We sought the crystal among 13 crystals of space group R-3m whose band gap is 2.9 eV, within 0.3 eV. The band gap was calculated for one candidate at a time with r2SCAN in GPAW 26.7.0. Before these calculations, the structures were relaxed with PBEsol, which is a different method.

The candidates and their known mean atomic mass are listed below.

| candidate | mean atomic mass (u) |
|---|---|
| B6Sb | 26.66 |
| HfTi | 113.18 |
| YTlSe2 | 112.81 |
| CsIF2 | 74.45 |
| MgGeO2 | 32.23 |
| InHg | 157.70 |
| VMn4Cr2W | 69.82 |
| BaMnO3 | 48.05 |
| KLaS2 | 60.53 |
| Ca3P2O8 | 23.86 |
| BaSrF4 | 50.16 |
| RbLaO2 | 64.09 |
| CuSbTe2 | 110.13 |

For crystals of space group R-3m, earlier results indicate that the band gap is mostly smaller where the mean atomic mass is higher. The choice of candidates follows this trend. RbLaO2 was calculated first and gave a band gap of 3.8 eV. Since the value was above the target, we chose a crystal with a higher mean atomic mass. The choice was CsIF2, at 74.45 u, which gave 3.0 eV. It is therefore the crystal that was looked for. The search required two runs.